The task is to find the strain along [110] under uniaxial stress at which the transverse strain of NbRu (P4/mmm) reaches −0.40 %, within 0.04 %. PBEsol calculations in GPAW provide the answer. The available runs cover -1, -0.5, +0.5 and +1 % and no settings in between.

The search begins at +0.5 %, which gives −0.20 %. The current result is too high, and a crystal that is stretched in one direction usually shrinks across it. The search therefore tries +1 % next and obtains −0.39 %. That result meets the tolerance, and the search ends after two runs.